I want to find which of 8 crystals of space group I-42d has a band gap of 2.13 eV, within 0.09 eV. I calculate the band gap for one candidate at a time with LDA in VASP 6.6.1. Listing the volume per atom of each candidate, taken from calculations done before:

```
candidate  volume per atom (Å³)
MgTiN2                    12.11
AgPN2                     10.62
CdPbAs2                   28.87
MgSiP2                    20.37
CdSnAs2                   27.36
CdGeAs2                   24.51
BeCN2                      5.97
AlCuTe2                   26.28
```

Previous results for crystals of space group I-42d link a larger volume per atom with a smaller band gap in most cases, and I choose the next candidate with that in mind.

The first candidate is CdPbAs2, and its band gap comes out as 0.00 eV.

To bring the value up I chose MgTiN2, whose volume per atom of 12.11 Å³ is smaller. Its result is 2.20 eV.

That matches 2.13 eV within tolerance, so I have my crystal.